For 10 crystals of space group I-42m that contain arsenic, the question is which one reaches a minimum direct gap of 1.028 eV within 0.030 eV. One candidate after another is calculated with PBEsol, using GPAW. For each candidate, the formation energy is known from earlier calculations and is given here.

```
candidate   formation energy (eV/atom)
Al4Sb3As                       -0.1898
Al4SbAs3                       -0.3392
Al4Sb2AsP                      -0.2682
B4Sb3As                         0.2780
Al3InAs4                       -0.3729
B4Sb2AsP                        0.1431
Al4SbAs2P                      -0.3729
Ga2CdSiAs4                     -0.1976
Al4AsP3                        -0.5386
Al4As3P                        -0.4659
```

For crystals of space group I-42m that contain arsenic, earlier results indicate that the minimum direct gap is mostly smaller where the formation energy is higher. This trend guides the choice. For the first candidate, Al4As3P, the minimum direct gap comes out as 1.344 eV. Because the last result is too high, Ga2CdSiAs4 is chosen next for its higher formation energy, -0.1976 eV/atom. It yields 0.339 eV. A lower formation energy is needed after this low result, and Al3InAs4, at -0.3729 eV/atom, is calculated next, giving 1.287 eV. The last two results, on a straight line, point to a formation energy near -0.3250 eV/atom. Among the candidates not yet calculated, Al4SbAs3 (-0.3392 eV/atom) lies nearest and gives 1.041 eV. The search concludes with Al4SbAs3, whose value of 1.041 eV meets the target.